The formation energy of 9 crystals that contain thallium is to be calculated with rev-vdW-DF2 in CP2K 2026.2, one candidate at a time, until one meets -0.329 eV/atom within 0.060 eV/atom.

The volume per atom of each candidate is known from earlier calculations and is listed in the following table.

| candidate | structure | volume per atom (Å³) |
|---|---|---|
| Cs2ScTlCl6 | P4/mmm | 33.18 |
| Tl2SeS | Ima2 | 28.08 |
| Rb2GaTlCl6 | P4/mmm | 30.74 |
| TlS | I4/mcm | 26.67 |
| K2ScTlCl6 | P4/mmm | 32.58 |
| Rb2ScTlCl6 | P4/mmm | 32.66 |
| CsRbYTlCl6 | F-43m | 35.96 |
| Rb2LuTlCl6 | P4/mmm | 35.46 |
| Rb2AlTlCl6 | P4/mmm | 31.52 |

Since earlier results for crystals that contain thallium show a larger volume per atom mostly accompanying a lower formation energy, the search among them relied on this tendency. We begin with Cs2ScTlCl6, which gives -1.946 eV/atom. The result is below the target, so TlS, with a smaller volume per atom of 26.67 Å³, is calculated next and gives -0.344 eV/atom. This is the crystal that was sought, and the search ends here.